To find at which strain along [001] under uniaxial stress the mean nearest-neighbour distance of Pb3Te2S (I4/mmm) comes to 3.049 Å, within 0.004 Å, we ran calculations with PBEsol in VASP. Calculations can be run only at the following settings: -2.4, -1.2, 0, +1.2 and +2.4 %.

The search begins at +2.4 %. The result is 3.059 Å.

So far the result is too high. It is known that stretching a crystal usually moves its atoms apart, and this points to +1.2 % as the next setting. That run gives 3.049 Å.

This is within the tolerance, so the search ends here after two runs.